### Adjusting share of Li replaced by Na to reach a target volume per atom in LiCuO (I4/mmm)

For LiCuO (I4/mmm), the share of Li replaced by Na is varied until the volume per atom comes to 14.910 Å³ within 0.200 Å³, with each run calculated by r2SCAN in the unnamed code. For now, the runs are limited to the settings 0, 25, 50, 75 and 100 %.

At 25 %, the first result is 12.390 Å³.

Since the value is too low and a single run gives no direction, 0 % is tried next, with a result of 11.222 Å³.

Following a linear estimate from the last two results, the target lies near 79 %, so the next run is at 75 %. It gives 14.139 Å³.

Using a straight line through the two latest results gives about 95 %, and the run at 100 %, the nearest setting, gives 14.882 Å³.

Being within the tolerance, this result concludes the search.